Screening crystals of space group R3m by minimum direct gap

The task: find, among 11 crystals of space group R3m, a crystal whose minimum direct gap is 1.986 eV, within 0.050 eV. Each candidate gets its own PBE calculation in VASP. The table lists the formation energy of every candidate, taken from earlier calculations.

```
candidate    formation energy (eV/atom)
Al3Ga4As4P3                     -0.4395
AlAsPN                           0.0373
AlAuAsBr                        -0.3502
Sc2AlIn2N5                      -0.7900
CsLiICl                         -1.5772
Li4Y3GaSe8                      -1.2667
MgZn4Te5                        -0.5365
Li4CuAgP2                       -0.4755
MgCd4S5                         -0.7880
RbK3SeS4                        -0.6764
LiBS2                           -0.5292
```

Earlier results for crystals of space group R3m show that those with a higher formation energy mostly have a smaller minimum direct gap. We use this to guide the choice.

We start with LiBS2, whose minimum direct gap comes out at 1.149 eV.

We need a higher value, so we choose Sc2AlIn2N5, with a lower formation energy of -0.7900 eV/atom. Its result is 2.016 eV.

That value matches the target, 1.986 eV, and the search ends after two runs.